We want the pressure at which TiNbGe2 (Cmmm) has a Fermi velocity of 4.265 ×10⁵ m/s, within 0.010 ×10⁵ m/s. To find it, runs are made with PBE in VASP. Only the settings 0, 2.5, 5, 7.5 and 10 GPa are available for calculation.

At 0 GPa, the starting point, the result is 4.039 ×10⁵ m/s. With the first run already at an end of the range and its value too low, there was just one direction left to go. Moving that way to 5 GPa gave 4.195 ×10⁵ m/s.

A straight line through the last two runs reaches the target at about 7.2 GPa. The nearest available setting is 7.5 GPa, which gives 4.259 ×10⁵ m/s. The value lies inside the tolerance, so the search finishes with three runs.

All of the runs set out above are collected in the following table, in the order in which they were made.

```
pressure (GPa)  mean Fermi velocity (×10⁵ m/s)
0                                        4.039
5                                        4.195
7.5                                      4.259
```